**The search for a given minimum optical phonon frequency among crystals that contain aluminium**

Which of 10 crystals that contain aluminium has a minimum optical phonon frequency of 197.43 cm⁻¹, within a tolerance of 6.00 cm⁻¹? To answer this, the minimum optical phonon frequency of individual candidates is calculated in turn with LDA in CP2K. Each candidate is listed below together with its mean atomic mass, which is already known.

```
candidate  structure  mean atomic mass (u)
AlInSbAs         R3m                  84.6
Sc2AlN3        I-4m2                  26.5
Al2CoNi       P4/mmm                  42.9
Al4SbAs3        Amm2                  56.8
InAlSb2         P3m1                  96.3
Al2CoO4       spinel                  25.3
GaAlSb2          R3m                  85.1
Al2SeS         P-3m1                  41.2
AlIn4AsP4       Imm2                  68.5
YAlO3           Imma                  32.8
```

Earlier results for crystals that contain aluminium show that those with a higher mean atomic mass mostly have a lower minimum optical phonon frequency. This tendency guides the choice of candidates here.

The calculation for Al2SeS, taken first, gives 23.19 cm⁻¹.

The result is below the target, which points to a crystal with a lower mean atomic mass. For Al2CoO4, with a mean atomic mass of 25.3 u, the value obtained is 198.29 cm⁻¹.

The result matches the target of 197.43 cm⁻¹ within the tolerance, so this crystal is identified as the one sought.